**Tuning the lattice parameter c of Rb2MnTe2 (Ibam) by pressure**

Using GPAW with PBEsol, we search for the pressure giving Rb2MnTe2 (Ibam) a lattice parameter c of 6.5225 Å, within 0.0400 Å. Runs can only be done at 0, 2, 4 and 8 GPa.

First, at 0 GPa: 6.9883 Å.

So far the result is too high. Given that pressure usually shortens the lattice parameters, 4 GPa is the natural next step, and it gives 6.6633 Å.

The step went the right way but not far enough, so we go on to 8 GPa. It gives 6.4388 Å.

No setting reaches the target. 4 GPa and 8 GPa are neighbours, and 6.5225 Å lies between their results, yet neither falls within the tolerance. The closest is 8 GPa, with 6.4388 Å, and a straight line between the two results meets the target at about 6.5 GPa.